## Finding the right minimum direct gap among crystals of space group Pm that contain nitrogen

The goal was to find, among 14 crystals of space group Pm that contain nitrogen, a crystal with a minimum direct gap of 1.09 eV, give or take 0.06 eV. Candidates were calculated one by one with PBEsol in GPAW.

For each candidate, the mean nearest-neighbour distance was known from previous calculations. These values are collected in the following table.

| candidate | mean nearest-neighbour distance (Å) |
|---|---|
| ZnAl2SiN4 | 1.82 |
| HfGe5N8 | 1.86 |
| HfSiGeN4 | 1.83 |
| NbZn2BiN4 | 2.00 |
| SiGe4SnN8 | 1.83 |
| Zr3Si3N8 | 1.83 |
| ScAl2InN4 | 1.95 |
| ZnAl2SnN4 | 1.92 |
| Si3Ge2SnN8 | 1.78 |
| Rb2PNO6 | 1.66 |
| Si3C3N8 | 1.55 |
| Si3Sn3N8 | 1.82 |
| Ta3Al3N8 | 1.90 |
| Ge2SnN4 | 1.87 |

This rule held for crystals of space group Pm that contain nitrogen in earlier results: those with a larger mean nearest-neighbour distance mostly had a smaller minimum direct gap. It shaped the order of the search.

1. ZnAl2SnN4 was calculated first. Its minimum direct gap came to 0.80 eV.
2. With the result too low, the next pick was Ge2SnN4, whose mean nearest-neighbour distance was smaller at 1.87 Å. It gave 1.07 eV.

That was close enough to 1.09 eV, so this crystal was the one the search had been looking for. It took two runs.